# Determination of the share of La replaced by Sc at which LaP (rock salt) attains a given Poisson's ratio

Calculations with PET-OMAD-S in UPET are used to determine the share of La replaced by Sc at which the Poisson's ratio of LaP (rock salt) equals 0.3066, within 0.0050. Calculations can be carried out at the following settings only: 0, 25, 50, 75 and 100 %.

A first run is made at 100 %, and a value of 0.2559 is obtained. A result that is too low was obtained at the extreme setting used first. Hence only the settings on the remaining side need be considered. With 75 %, the value 0.2613 is found.

A further step in the same direction is needed. At 25 %, the calculation gives 0.3288. From a linear estimate based on the last two results, the target should be reached near 41 %. The run is therefore made at 50 %, the closest setting available, and 0.3070 is obtained. This value is accepted, as it lies within the tolerance of the target.

The runs are collected in the following table, in the order in which they were made.

| share replaced (%) | Poisson's ratio |
|---|---|
| 100 | 0.2559 |
| 75 | 0.2613 |
| 25 | 0.3288 |
| 50 | 0.3070 |